## Adjusting share of Zn replaced by Mg to reach a chosen Debye temperature for Zn3Be2O5 (Imm2)

We want the share of Zn replaced by Mg that brings the Debye temperature of Zn3Be2O5 (Imm2) to 684.83 K, give or take 6.00 K. Calculations with MACE-MPA-0+D3(BJ), run in MACE, are used to find it. The set-up allows 0, 33.3, 66.7 and 100 % only, so any answer has to come from one of these.

The first run, at 66.7 %, gives 644.26 K. The result falls short of the target, but one run alone says nothing about the direction, so 33.3 % is tried next and gives 591.97 K. The last two runs, joined by a straight line, point to roughly 93 %. Running at 100 %, the nearest available, gives 687.51 K. This meets the target of 684.83 K to within the tolerance, and the search ends.